Which of 12 crystals that contain carbon has a density of 11.5 g/cm³, to within 0.3 g/cm³? We calculate the density for one candidate at a time, using r2SCAN in VASP. The following table gives the mean atomic mass of each candidate. These values are already known.

| candidate | structure | mean atomic mass (u) |
|---|---|---|
| Si3Ge2PbC2 | Amm2 | 58 |
| TaNb3Mo2C3 | P3m1 | 76 |
| VBC2 | P3m1 | 21 |
| Ta2CN | P3m1 | 97 |
| TaNbC | P31m | 95 |
| Ti6AlSiC4 | P-6m2 | 33 |
| Ca3CdC4O12 | P-1 | 24 |
| TaSi2Ge2C | Cm | 66 |
| Ti3Ge3SnC | Cm | 62 |
| TaC | P6_3mc | 96 |
| LuYRu6C4 | P6/mmm | 77 |
| Cs2PdC2 | P-3m1 | 79 |

For crystals that contain carbon, earlier results suggest that the density is mostly higher where the mean atomic mass is higher. This is our guide in choosing the next candidate.

1. Our first calculation is for TaNb3Mo2C3, and it gives 9.4 g/cm³.
2. The result is below the target, so the next candidate should have a higher mean atomic mass. We choose TaNbC, with 95 u, and get 11.4 g/cm³.

This lies within the tolerance, so we have found our crystal after two runs.